## Biaxial strain in the (001) plane required for a target volume per atom in NbGa2Ni9 (P4/mmm)

At which biaxial strain in the (001) plane does NbGa2Ni9 (P4/mmm) have a volume per atom of 11.81 Å³, within 0.02 Å³? This is determined with PET-OMat-S calculations in UPET 0.3.1. Calculations can be set up at -2, -1, 0, +1 and +2 % and at no other settings.

The first run, at −2 %, gives 11.51 Å³. The current value is too low, and stretching a crystal usually gives it more volume. The search therefore moves to −1 %. The result there is 11.62 Å³.

A linear estimate from the last two runs puts the target at about +0.7 %. The run at +1 %, the closest setting, gives 11.82 Å³. The target is met within the tolerance, which ends the search.